# Finding the strain along [001] under uniaxial stress that gives GeSn3O4 (Cm) a set minimum direct gap

The strain along [001] under uniaxial stress is sought at which the minimum direct gap of GeSn3O4 (Cm) comes to 1.642 eV (tolerance 0.005 eV). Method: rev-vdW-DF2 in Quantum ESPRESSO. Only the settings -1, 0, +1 and +2 % are available for runs.

At 0 %: 1.613 eV. This is too low. To find the direction, a second run at -1 % gives 1.584 eV. The last two runs, joined by a straight line, point to about +1.0 %. At +1 %, the closest available, the result is 1.639 eV. This meets the target: +1 % gives 1.639 eV, after three runs.